## Formation energy across crystals that contain hafnium: search for a target value

Goal: among 13 crystals that contain hafnium, find one with a formation energy of -2.9907 eV/atom within 0.1000 eV/atom. Each candidate is calculated in turn with PBEsol using VASP.

The mean nearest-neighbour distance of each candidate is known from earlier calculations, as listed below.

```
candidate            mean nearest-neighbour distance (Å)
HfSe2 (P2_1/c)                                    2.6413
ScHfB4 (Immm)                                     2.0359
HfPtSiP (P4/nmm)                                  2.6095
Hf2VRu (P4/mmm)                                   2.7810
Mg4HfTiO8 (P222_1)                                1.9749
Hf3Ti3Si2C4 (P3m1)                                2.2686
Hf4ZnAl6Ag (C2/m)                                 2.7405
Hf3Co4Ni2Si6 (C2/m)                               2.3398
Hf4TeS7 (R3m)                                     2.5535
HfTa2C3 (I4/mmm)                                  2.2278
MgHfO3 (I4/mcm)                                   2.0901
Hf2NbGeO8 (Amm2)                                  2.0015
Sr3Hf2NbO9 (P4/mmm)                               2.1977
```

Earlier results for crystals that contain hafnium show that those with a larger mean nearest-neighbour distance mostly have a higher formation energy. This guides the choice.

For Hf2VRu, the first candidate, the formation energy is -0.2958 eV/atom. With the value too high, MgHfO3 is tried next for its smaller mean nearest-neighbour distance of 2.0901 Å. Result: -2.9776 eV/atom. This is the crystal that was looked for. It meets -2.9907 eV/atom, and the search needed two runs.